The target is a formation energy of -0.1716 eV/atom for GeSnS3 (P2_1/c), to within 0.0200 eV/atom. The setting varied is share of S replaced by Te, and each run uses rVV10 in Quantum ESPRESSO. Calculations are available only at the following settings: 0, 16.7, 50, 75 and 100 %.

Starting at 16.7 % yields -0.4164 eV/atom. This is too low. A single run does not show which way to go, so a second run is made at 50 %. It gives -0.2792 eV/atom. Drawing a straight line through the two latest results puts the target near 76 %. At 75 %, the nearest setting, the result is -0.1833 eV/atom. Here the result is close enough to -0.1716 eV/atom to fall within the tolerance, which ends the search.